Which share of As replaced by Sb gives GaIn4As5 (Imm2) a volume per atom of 33.41 Å³, within 0.30 Å³? This is determined with r2SCAN in VASP. Calculations can be run at 0, 40, 60, 80 and 100 % only.

Starting at 100 % gives 33.90 Å³.

Run one, at the limit of the range, gave too high a value, which leaves the settings on one side. Of these, 80 % is next and yields 32.52 Å³. The search ends without a match. The results for 80 % and 100 %, which are neighbours, bracket 33.41 Å³, yet both fall outside the tolerance. The closest is 100 % at 33.90 Å³, and linear interpolation puts the target near 93 %.